Our goal is to find, among 12 crystals that contain oxygen, a crystal with a volume per atom of 10.16 Å³, to within 0.40 Å³. The volume per atom is calculated with PBEsol+D4 in GPAW 26.7.0, one candidate at a time.

For every candidate we already know the mean atomic mass, listed below.

\begin{tabular}{lr}
\hline
candidate & mean atomic mass (u) \\
\hline
TiO (WC type) & 31.93 \\
BiO (R3m) & 112.49 \\
CuO (Cccm) & 39.77 \\
ZnO (wurtzite) & 40.69 \\
PbO (P4/nmm) & 111.60 \\
CoO (rock salt) & 37.47 \\
CaO (rock salt) & 28.04 \\
BaTaO3 (cubic perovskite) & 73.26 \\
PbZrO3 (cubic perovskite) & 69.28 \\
SiO2 (R32) & 20.03 \\
SrNbO3 (cubic perovskite) & 45.70 \\
MgO2 (R-3m) & 18.77 \\
\hline
\end{tabular}

Earlier results for crystals that contain oxygen show that those with a higher mean atomic mass mostly have a larger volume per atom, and we use this to guide the choice. First up is BiO, with a volume per atom of 20.51 Å³. The result exceeds the target, so a lower mean atomic mass is needed. SiO2 has 20.03 u and gives 16.09 Å³. Too high. MgO2, whose mean atomic mass is 18.77 u, is lower in mean atomic mass and gives 9.95 Å³. That settles it: this is the crystal we were looking for, found after three runs.